We look for the pressure that brings the density of HfWO5 (I4mm) to 5.40 g/cm³, within 0.01 g/cm³, calculating each setting with PBE in Quantum ESPRESSO. Only the settings 0, 1.5, 3, 4.5 and 6 GPa are available, so the search is limited to these values.

First setting: 0 GPa. Result: 5.34 g/cm³. Because pressure raises the density and the current value is too low, the next setting to try is 1.5 GPa. This yields 5.40 g/cm³. This meets the target of 5.40 g/cm³ within the tolerance. The search is complete.